# The pressure that gives Ti2In3Au3 (Amm2) a chosen mean nearest-neighbour distance

At what pressure does Ti2In3Au3 (Amm2) have a mean nearest-neighbour distance of 2.8360 Å, within 0.0010 Å? PBEsol runs in VASP are used to find out. The available settings are 0, 1.5, 3, 4.5 and 6 GPa, and nothing in between can be run.

A first calculation at 0 GPa returns 2.8428 Å. Because pressure usually brings the atoms closer together, a value that is too high calls for a move toward 1.5 GPa. There the result is 2.8356 Å.

Here the search ends, since the result is within the tolerance. For exactly 2.8360 Å, interpolation between runs gives about 1.42 GPa.